The aim is to find the pressure at which YNi4B (P6/mmm) has a density of 7.603 g/cm³ to within 0.020 g/cm³, using r2SCAN in VASP 6.6.1. The settings open to us are limited to 0, 2.5, 5, 7.5 and 10 GPa.

At 7.5 GPa the result is 7.917 g/cm³.

The current value is too high. As pressure raises the density, 5 GPa is the sensible next step, and it gives 7.819 g/cm³.

Linearly, the target should lie near -0.5 GPa. The closest setting available is 0 GPa, and it gives 7.607 g/cm³.

That meets the tolerance, and the search finishes after three runs.